The goal is a formation energy of -1.0744 eV/atom, within 0.0400 eV/atom. There are 11 crystals that contain molybdenum to choose from, and each is calculated with PBE in Quantum ESPRESSO 7.5 only when needed.

The table below lists the mean nearest-neighbour distance of every candidate, taken from earlier calculations.

```
candidate           mean nearest-neighbour distance (Å)
NiMo3 (Cu3Au type)                               2.7358
Ta2NbMoC4 (R3m)                                  2.2169
NbWMoSi6 (I4mm)                                  2.6344
WMo2 (Fmmm)                                      2.7378
WMoO5 (I4mm)                                     1.8757
Hf2MoCN2 (Imm2)                                  2.2067
W3Mo (Fm-3m)                                     2.7519
TiNbMo2 (Imm2)                                   2.7184
GaMo6P (Pm-3)                                    2.5070
Al2RhMo (P4/mmm)                                 2.6596
MoPbH2O6 (R-3)                                   1.5679
```

Earlier results for crystals that contain molybdenum show that those with a larger mean nearest-neighbour distance mostly have a higher formation energy, and this guides the choice.

1. The search begins with GaMo6P, whose formation energy is -0.1880 eV/atom.
2. The result is too high, so the search moves to a smaller mean nearest-neighbour distance. For WMoO5, with 1.8757 Å, the value is -1.8611 eV/atom.
3. A straight line through the last two results puts the target at a mean nearest-neighbour distance of about 2.1725 Å. Among the candidates left, Hf2MoCN2 comes nearest (2.2067 Å), and it gives -1.0752 eV/atom.

That is within the tolerance, so this crystal is the answer, found after three runs.